Which pressure brings the elastic constant C12 of TiRu (CsCl type) to 130.40 GPa, within 2.00 GPa, can be answered with PBEsol calculations in Quantum ESPRESSO 7.5, and that is what was done here. Keep in mind that the available settings are limited to 0, 3, 6 and 9 GPa.

At 0 GPa, the first result is 126.36 GPa.

The first run used the setting at the very end of the range, and its result was too low, so the search continued with the settings on the only side left, beginning with 3 GPa. It gave 136.17 GPa.

Since 0 GPa and 3 GPa are neighbours and their results fall on either side of 130.40 GPa, there is no setting left between them to try. Neither is within the tolerance, so the best we can report is 0 GPa with 126.36 GPa, along with a linear estimate of about 1.2 GPa for where the target would be reached.